**The minimum direct gap of crystals that contain oxygen and the selection of a candidate**

The question here is which of 12 crystals that contain oxygen has a minimum direct gap of 1.92 eV, within 0.10 eV. The minimum direct gap is calculated for one candidate at a time with PBEsol+D3 in SIESTA. The mean atomic mass is already known for every candidate and is listed below.

```
candidate	structure	mean atomic mass (u)
KO	P-62m	27.5
BaCO3	R-3c	39.5
MgAl2O4	spinel	20.3
MgZnO2	Cm	30.4
Cd2SnO4	Pbam	58.2
CaCO3	R-3c	20.0
NaClO3	P2_1/m	21.3
GaCuO2	R-3m	41.3
CaSn2O5	C2/c	44.7
Cs2PbO3	Cmc2_1	86.8
Ba2BiSbO6	Fm-3m	70.1
AlGaCu2O4	P-3m1	36.0
```

As earlier results for crystals that contain oxygen show, those with a higher mean atomic mass tend to have a smaller minimum direct gap, which serves as a guide in choosing candidates.

First, KO is calculated, giving a minimum direct gap of 2.26 eV. Next comes MgZnO2, chosen for its higher mean atomic mass of 30.4 u because the last result was too high, and it yields 1.89 eV. Since the result is close enough to the target of 1.92 eV, this is the crystal sought, found after two runs.